I wanted to find the biaxial strain in the (001) plane at which the maximum zone-centre phonon frequency without LO shift of SiC (zinc blende) reaches 786.6 cm⁻¹, within 0.9 cm⁻¹, using PBEsol calculations in VASP 6.6.1. In this setup, runs are possible only at -0.5, 0, +0.5 and +1 %.

I began with a run at +0.5 %, which gave 781.2 cm⁻¹. The value is below the target. To find the direction, I tried -0.5 %, which gave 793.6 cm⁻¹. The linear estimate from the two latest runs is +0.06 %. Taking the nearest setting, 0 %, I obtained 786.2 cm⁻¹. The result lies within the tolerance of the target, so no further runs are needed.